### Finding the strain along [001] under uniaxial stress that gives Ge2Sb2Te5 (Cm) a chosen uniaxial stress

For Ge2Sb2Te5 (Cm), the question is at which strain along [001] under uniaxial stress the uniaxial stress reaches 0.6 GPa, within 0.2 GPa. Calculations with PBE in VASP 6.6.1 answer it one run at a time. Only the following settings can be computed: -3, -1.5, +1.5 and +3 %.

A first calculation at -1.5 % yields -0.9 GPa. With the current result too low, physics offers a clear hint: more stretching needs more tensile stress. Following that hint, the search moves to +1.5 %, which gives 0.7 GPa. This is close enough to the target of 0.6 GPa, so the search stops after two runs.